**Target maximum zone-centre phonon frequency without LO shift: a search among crystals of three elements**

Search over 15 crystals of three elements. Target maximum zone-centre phonon frequency without LO shift: 453.5 cm⁻¹ within 20.0 cm⁻¹. Each candidate is a separate PET-OMAD-S+D3(BJ) calculation in UPET 0.3.1. The bulk modulus of each candidate is known from earlier calculations. The table below lists them.

| candidate | structure | bulk modulus (GPa) |
|---|---|---|
| AlGa5N6 | Cm | 192.6 |
| Si5SnC6 | P3m1 | 202.4 |
| Sc5Al2N7 | R-3m | 227.1 |
| CuSbTe2 | Pnma | 46.0 |
| Mg4CdS5 | I-4m2 | 60.5 |
| Ga4InSb5 | I-4m2 | 51.6 |
| ScInN2 | P3m1 | 143.8 |
| Mg5TeS4 | R3m | 53.7 |
| AlIn4As5 | R3m | 61.7 |
| W4TeS7 | P3m1 | 79.7 |
| Sc6AlN7 | R-3m | 223.0 |
| BaTiO3 | cubic perovskite | 178.0 |
| YAgSe2 | P3m1 | 65.6 |
| CaTiO3 | cubic perovskite | 190.1 |
| GaAlP2 | R3m | 85.8 |

The search relies on earlier results for crystals of three elements. In these, the maximum zone-centre phonon frequency without LO shift is mostly higher where the bulk modulus is higher.

1. Candidate 1 is Ga4InSb5. The calculated maximum zone-centre phonon frequency without LO shift is 224.5 cm⁻¹.
2. The value is too low, so the search moves to a higher bulk modulus. ScInN2 has 143.8 GPa, and its result is 581.1 cm⁻¹.
3. That is too high. Next comes a crystal with a lower bulk modulus: GaAlP2, at 85.8 GPa. It gives 447.5 cm⁻¹.

This crystal fits. The search is complete after three runs.